Here is a search problem. For Hf2TeSe2S (P3m1), at which pressure does the density come to 7.45 g/cm³ within 0.02 g/cm³? The runs use rev-vdW-DF2 in CP2K 2026.2. For this exercise, a calculation can be done at 0, 0.5, 1, 1.5 and 2 GPa, but not in between or beyond these values.

The first run, at 0 GPa, gives 7.35 g/cm³. With the result too low, we use a piece of physics: pressure raises the density. That puts the next setting at 0.5 GPa, and the calculation gives 7.46 g/cm³. This is within the tolerance, so the search ends here. If we interpolate between the runs, the value 7.45 g/cm³ itself lies at about 0.455 GPa.